Searching crystals of space group Cmc2_1 for a chosen minimum direct gap

Which of 13 crystals of space group Cmc2_1 gives a minimum direct gap of 0.624 eV? We accept results within 0.100 eV. Calculations use PBE in VASP, one candidate at a time. Earlier calculations give the formation energy of each candidate. The table below lists them.

| candidate | formation energy (eV/atom) |
|---|---|
| Sc3BN4 | -1.3349 |
| Cs2Te3 | -0.7632 |
| GaIn2N3 | -0.0808 |
| MgCd2O3 | -1.5497 |
| Sc2TiGeO7 | -2.7273 |
| Si2P2O | -0.7967 |
| Li4TiS3O | -1.5618 |
| Hf2N2O | -2.0751 |
| Cs2Se3 | -0.8435 |
| ScNbO4 | -2.9977 |
| LaAsO4 | -2.2122 |
| Li4SnS3O | -1.2208 |
| Al3PN2 | -1.0191 |

In earlier results for crystals of space group Cmc2_1, candidates whose formation energy is higher mostly have a minimum direct gap that is smaller. We rely on this when choosing. First up is GaIn2N3, with a minimum direct gap of 0.206 eV. The value falls short. Cs2Te3 has a lower formation energy, namely -0.7632 eV/atom. We calculate it and get 0.666 eV. The result is close enough to the target. So this crystal is the one we wanted.